The biaxial strain in the (0001) plane that gives GaInP2 (R3m) a chosen band gap

This entry records a search for the biaxial strain in the (0001) plane at which GaInP2 (R3m) attains a band gap of 0.423 eV to within 0.007 eV, using LDA (VWN) in FLEUR. The geometries are taken from an earlier relaxation carried out with PBE. Calculations for this entry are available only at -2, -1, 0, +1 and +2 %.

A first calculation at 0 % returns 0.344 eV.
The result is below what is sought. To learn which way the setting should change, a second calculation is done at +1 %, which gives 0.307 eV.
A linear estimate from the last two results puts the target near -2.1 %, so the next run is at -2 %, the closest setting available, and gives 0.421 eV.
The value is close enough to the target of 0.423 eV, which ends the search after three runs.